# Which of the crystals that contain niobium has the volume per atom we are after

The question was which of 16 crystals that contain niobium has a volume per atom of 15.03 Å³, within 0.30 Å³. I calculated the volume per atom one candidate at a time with PBE in VASP. Each candidate's mean atomic mass was known in advance:

| candidate | mean atomic mass (u) |
|---|---|
| TaNb6P7 (P-6m2) | 68.2 |
| Sr2NbPbO6 (P4/mmm) | 57.1 |
| Nb3Mn3Al2 (R3m) | 62.2 |
| Ta3Nb3As2P4 (Cm) | 91.3 |
| BaCaNbFeO6 (F-43m) | 42.2 |
| NbFe2As12 (C2/c) | 73.6 |
| TaNb2P3 (P-6m2) | 76.6 |
| K6TaNbO16 (C2) | 31.9 |
| Nb2CrWN2 (P4mm) | 74.9 |
| NbCo3 (P6_3/mmc) | 67.4 |
| NbW7 (Im-3m) | 172.5 |
| NbFePb2O6 (Pmm2) | 65.9 |
| Nb2C (Pbcn) | 65.9 |
| Ti2NbMoC4 (R3m) | 41.6 |
| Ti3NbO8 (P2/m) | 30.4 |
| Ba2LaNbS6 (C2/m) | 69.9 |

For crystals that contain niobium, previous results suggest that the mean atomic mass and the volume per atom mostly rise together. Candidates with a higher mean atomic mass should therefore have a larger volume per atom, and I chose on that basis.

The first candidate was NbW7, and its volume per atom came out as 16.34 Å³. With the result too high, TaNb2P3 came next because of its lower mean atomic mass (76.6 u). It gave 15.98 Å³. Since the result was too high, I moved to a crystal with a lower mean atomic mass, TaNb6P7 (68.2 u), and got 16.01 Å³. That moved away from the target. So for TaNb6P7 the mean atomic mass alone doesn't decide it. To bring the value down, I chose Nb3Mn3Al2, with a lower mean atomic mass of 62.2 u, and it gave 14.79 Å³. That matches the target of 15.03 Å³, so the search among the crystals ended here after four runs.